Locating the biaxial strain in the (010) plane at which Hf3SiO8 (C2/m) attains a target mean nearest-neighbour distance

This search seeks the biaxial strain in the (010) plane for which Hf3SiO8 (C2/m) has a mean nearest-neighbour distance of 1.9283 Å, with a tolerance of 0.0020 Å. Each run is a MACE-MPA-0 calculation performed in MACE 0.3.16. Calculations are available only at the following settings: -1, 0, +1 and +2 %.

A first calculation is made at +2 % and returns 1.9387 Å. So far the value is too high. It is known that stretching a crystal usually moves its atoms apart. The search therefore moves to +1 %, and the result is 1.9310 Å. Although the change was in the right direction, the target was not reached. Continuing to 0 % yields 1.9235 Å. The adjacent settings 0 % and +1 % enclose the target of 1.9283 Å between their results, and no further setting lies between them. Neither result is within the tolerance. The closest result is that of +1 %, 1.9310 Å, and a straight line between the two reaches the target near +0.6 %.